Matching a required Debye temperature within a set of crystals of space group P6_3/mmc that contain antimony

Our goal is a crystal with a Debye temperature of 157.3 K, allowing 8.0 K either way. There are 11 crystals of space group P6_3/mmc that contain antimony to choose from, and each calculation, done with PBEsol in VASP 6.6.1, covers one of them.

We start from the mean nearest-neighbour distance of the candidates, which earlier calculations provide:

| candidate | mean nearest-neighbour distance (Å) |
|---|---|
| BaAuSb | 3.0200 |
| Li2CuSb | 2.6307 |
| CsHgSb | 3.2092 |
| BaLiSb | 3.0776 |
| KZnSb | 2.9600 |
| CaAuSb | 2.8946 |
| KBeSb | 2.8151 |
| Rb3Sb | 3.6627 |
| Na3Sb | 3.1044 |
| Li3Sb | 2.6808 |
| BaAgSb | 3.0423 |

For crystals of space group P6_3/mmc that contain antimony, earlier results show the mean nearest-neighbour distance and the Debye temperature mostly moving in opposite directions, so a larger mean nearest-neighbour distance suggests a lower Debye temperature. That guides our choice.

First up is Rb3Sb, with a result of 116.4 K. Since the result is too low, CsHgSb comes next. Its mean nearest-neighbour distance of 3.2092 Å is smaller. The calculation gives 136.9 K. From the last two results, a straight line points to a mean nearest-neighbour distance of about 2.7579 Å. Among those left, KBeSb is closest with 2.8151 Å. The calculation gives 291.7 K. A straight line through the last two results puts the target at a mean nearest-neighbour distance of about 3.1573 Å. Of the remaining candidates, Na3Sb comes nearest (3.1044 Å), and it gives 231.9 K. The search ends without finding a suitable crystal. By our rule and the values computed so far, the mean nearest-neighbour distance should lie between 3.1044 Å and 3.2092 Å, yet none of the remaining candidates falls there. The closest result was for CsHgSb, which gave 136.9 K.